The formation energy of crystals that contain molybdenum and a search for a set value

Among 14 crystals that contain molybdenum, we look for one with a formation energy of -0.6386 eV/atom, to within 0.0300 eV/atom. Candidates are calculated one after another with PBE in CP2K 2026.2.

Earlier calculations give the mean nearest-neighbour distance of each candidate:

```
candidate          mean nearest-neighbour distance (Å)
Zr4Mo2BN (P-3m1)                                 2.476
LiTa2Mo (Heusler)                                2.773
TiRu2Mo (P4/mmm)                                 2.653
TaMoSi3Ge (Amm2)                                 2.672
AlW2Mo (Imm2)                                    2.680
Pt2Ir2WMo3 (Pmm2)                                2.748
HfVMo2 (P2/m)                                    2.680
W3MoO12 (P4mm)                                   1.819
AlMo3 (Pm-3n)                                    2.565
WMo (CsCl type)                                  2.747
TiTaMo (Imma)                                    2.742
NiMoSi2 (Pmn2_1)                                 2.383
ZrTiMo4N6 (P-3m1)                                2.180
AlFe2Mo (I4/mmm)                                 2.558
```

Earlier results for crystals that contain molybdenum show that those with a larger mean nearest-neighbour distance mostly have a higher formation energy. This guides the choice of the next candidate.

1. First comes AlFe2Mo, whose formation energy is -0.1718 eV/atom.
2. The result is too high. With a smaller mean nearest-neighbour distance of 2.383 Å, NiMoSi2 is next and gives -0.2742 eV/atom.
3. Too high, so we move to a smaller mean nearest-neighbour distance. For ZrTiMo4N6, with 2.180 Å, the result is -0.7372 eV/atom.

The search ends without a match. From the results so far and the rule that guided the search, the wanted crystal should have a mean nearest-neighbour distance between 2.180 Å and 2.383 Å. None of the untried candidates falls in that range. The closest result is that of ZrTiMo4N6, with -0.7372 eV/atom.